Finding the pressure at which HfTi7Si7Ge (Pm) reaches a wanted mean nearest-neighbour distance

For HfTi7Si7Ge (Pm), we ask which pressure gives a mean nearest-neighbour distance of 2.490 Å, with a tolerance of 0.001 Å, and answer it with PBE runs in CP2K. Runs can be performed at 0, 1.5, 3 and 4.5 GPa, but not at any intermediate setting.

At 0 GPa, the first result is 2.514 Å. So far the value is too high. We know that pressure usually brings the atoms closer together, so the search continues with 3 GPa and obtains 2.498 Å. Fitting a straight line to the last two runs gives about 4.5 GPa. Running at 4.5 GPa, the nearest setting, yields 2.490 Å. That result meets the target of 2.490 Å within the tolerance, and we stop after three runs.